For SiC (R3m), runs with PBE in VASP 6.6.1 search for the biaxial strain in the (0001) plane that brings the volume per atom to 10.81 Å³, within 0.02 Å³. Runs are possible only at -0.8, 0, +0.8 and +1.6 %.

A first calculation at 0 % returns 10.50 Å³. So far the result is too low. Because stretching a crystal usually gives it more volume, the search turns to +0.8 %. The run there gives 10.65 Å³. Following a straight line through the last two runs leads to about +1.65 %. At +1.6 %, nearest to that, the result is 10.80 Å³. The target of 10.81 Å³ is met within the tolerance, and the search is complete after three runs.

The table gives every run in order of execution.

```
strain (%)	volume per atom (Å³)
0	10.50
0.8	10.65
1.6	10.80
```